For Li5NCl2 (R-3m), we look for the pressure that brings the lattice parameter c to 27.4595 Å, within 0.1000 Å. The runs are done with PET-MAD-S 1.6+D3(BJ) in UPET. Runs can only be done at 0, 3, 6 and 12 GPa. Nothing in between is available.

A first run at 12 GPa gives a value of 25.9431 Å. So far the result is too low. It is known that pressure usually shortens the lattice parameters. This points to 3 GPa as the next setting, and it gives 27.4889 Å. The run at 3 GPa gives 27.4889 Å, which meets the target, after two runs in total.